At which biaxial strain in the (11-20) plane does the density of La3ScO6 (R-3) come to 5.623 g/cm³, within 0.005 g/cm³? This is determined below with PBE in Quantum ESPRESSO. The settings considered here are restricted to -1.5, -1, -0.5 and 0 %.

At 0 %, a value of 5.532 g/cm³ is obtained.

It is known that stretching a crystal usually lowers its density. With the current value too low, the calculation was therefore repeated at −1 %, which yielded 5.592 g/cm³.

A linear estimate from the last two runs places the target near −1.52 %. The closest setting available is −1.5 %, and it yields 5.623 g/cm³.

The result is therefore sufficiently close to the target of 5.623 g/cm³, and no further runs were needed.